The question addressed here is at which biaxial strain in the (100) plane the in-plane stress of CuAuSn2 (Imm2) comes to 2.697 GPa, allowing a deviation of 0.300 GPa. Calculations with PBE, run in VASP, are used to answer it. Runs can be carried out at -3, -1.5, +1.5 and +3 % and at no other settings.

The initial run is made at -3 % and gives -3.602 GPa. The value so far was too low, and since more stretching needs more tensile stress, the search moved to -1.5 %, which gave -1.698 GPa. According to a linear estimate based on the last two runs, the target is reached at about +2.0 %. The nearest available setting is +1.5 %, where the result is 1.348 GPa. From a straight line through the previous two points, the target should lie at about +2.8 %. The run at +3 %, the closest setting available, returns 2.566 GPa. With this the search was complete, since the result is within the tolerance.

All of the runs discussed so far are collected in the following table, in the order in which they were made.

| strain (%) | in-plane stress (GPa) |
|---|---|
| -3 | -3.602 |
| -1.5 | -1.698 |
| 1.5 | 1.348 |
| 3 | 2.566 |